Identification of a crystal with a given maximum zone-centre phonon frequency without LO shift among crystals of space group P-3m1

For 11 crystals of space group P-3m1, the maximum zone-centre phonon frequency without LO shift is not yet known. The crystal that reaches 522.03 cm⁻¹, within 20.00 cm⁻¹, is located by calculating the candidates successively with PET-MAD-S 1.6 in UPET.

Earlier calculations provide the mean nearest-neighbour distance for every candidate. These values are given in the following table.

```
candidate   mean nearest-neighbour distance (Å)
CuRh                                     2.5771
HfRu2N3                                  2.1572
Nb4CN3                                   2.1982
MgPb2S3                                  2.8457
KInBr2                                   3.3058
Zr3HfMo2N6                               2.2474
Ru3WN4                                   2.0873
ZnIr2Si2                                 2.4039
SrCaCu2P2                                2.5941
WMo2N3                                   2.1681
InAu3Pd4                                 2.6865
```

Within crystals of space group P-3m1, earlier calculations show that a lower maximum zone-centre phonon frequency without LO shift mostly accompanies a larger mean nearest-neighbour distance. Candidates are chosen with this in mind. Starting with InAu3Pd4, one obtains a maximum zone-centre phonon frequency without LO shift of 194.80 cm⁻¹. Since the value is too low, Ru3WN4 is calculated next, its mean nearest-neighbour distance (2.0873 Å) being smaller. The result is 539.12 cm⁻¹. This crystal therefore meets the requirement, and the search ends.